The pressure at which the lattice parameter a of Si2N2O (Cmc2_1) reaches 8.932 Å, within 0.008 Å, is sought by calculations with AM05 in SIESTA. No settings other than 0, 1.5, 3 and 6 GPa were considered in the runs.

The search is started at 6 GPa, which gives 8.771 Å. The result is too low, and pressure usually shortens the lattice parameters. The next setting is therefore 3 GPa, for which 8.853 Å is obtained. Linear estimation from the last two results gives about 0.1 GPa. At 0 GPa, the nearest setting available, 8.930 Å is obtained. The target of 8.932 Å is met within the tolerance, and the search is stopped.